A crystal with a chosen elastic constant C33 among crystals of space group P3m1 that contain sulfur

Which of 11 crystals of space group P3m1 that contain sulfur has an elastic constant C33 of 84.6 GPa, within 3.0 GPa? Runs with PBEsol in Quantum ESPRESSO test one candidate at a time. For each candidate, earlier calculations provide the mean nearest-neighbour distance. These values are listed below.

| candidate | mean nearest-neighbour distance (Å) |
|---|---|
| Zn6Te3Se2S | 2.4677 |
| Cd6Te3Se2S | 2.6662 |
| MgBeCdS3 | 2.2854 |
| Hg6Te3Se2S | 2.6840 |
| Hg2SeS | 2.5758 |
| Zn2BeS3 | 2.2032 |
| Cd6SeS5 | 2.5369 |
| ScAgS2 | 2.4775 |
| Cd3Te2S | 2.6691 |
| MgCdHgS3 | 2.4905 |
| Zn2SeS | 2.3527 |

Guide for the search: in earlier results for crystals of space group P3m1 that contain sulfur, the elastic constant C33 is mostly lower where the mean nearest-neighbour distance is larger.

Zn6Te3Se2S is calculated first. The elastic constant C33 is 113.9 GPa. The last result is too high, so the search moves to a larger mean nearest-neighbour distance. Hg2SeS (2.5758 Å) gives 87.7 GPa. Above the target. Next candidate: Cd6Te3Se2S, with a larger mean nearest-neighbour distance of 2.6662 Å. Result: 75.7 GPa. Search ended. Based on the results so far and the search rule, the wanted crystal should have a mean nearest-neighbour distance between 2.5758 Å and 2.6662 Å. No untried candidate lies in this range. The closest result was that of Hg2SeS, with 87.7 GPa.